The search covers 15 crystals that contain sodium and seeks a band gap of 3.601 eV, within 0.200 eV. The band gap of each candidate is calculated separately with HSEsol in VASP. All calculations start from structures relaxed beforehand with PBEsol. The following table gives the known mean atomic mass of every candidate.

| candidate | mean atomic mass (u) |
|---|---|
| NaNbO3 (R3c) | 32.78 |
| NaNb2HO6 (R3) | 30.58 |
| NaScSi2O6 (C2/c) | 22.01 |
| NaFeSe2 (P4_12_12) | 59.19 |
| Na2SO4 (Cmcm) | 20.29 |
| Na2ScAuF6 (Fm-3m) | 40.19 |
| KNaI2 (R-3m) | 78.97 |
| Na3PSe2S2 (P2_1) | 40.25 |
| KNaNb2O6 (R3) | 34.39 |
| NaYbTe2 (R-3m) | 112.81 |
| NaLaTa2O6 (Fm-3m) | 61.98 |
| Na2O (Pn-3m) | 20.66 |
| NaInS2 (R-3m) | 50.48 |
| KNaPdH4 (I-4m2) | 24.65 |
| NaGeNO (Pca2_1) | 31.41 |

Among crystals that contain sodium, a higher mean atomic mass mostly goes with a smaller value of band gap, according to earlier results. The search makes use of this.

First, NaInS2 is calculated, giving a band gap of 2.742 eV.

Too low a value calls for a lower mean atomic mass, so Na2ScAuF6 (40.19 u) follows. It gives 2.555 eV.

The value for Na2ScAuF6 departs from the expected trend and moves away from the target. This shows that the mean atomic mass is not the sole influence. The search continues. To raise the value, the next candidate is KNaPdH4, with a lower mean atomic mass of 24.65 u. Its result is 3.466 eV.

This crystal fulfils the condition, which concludes the search.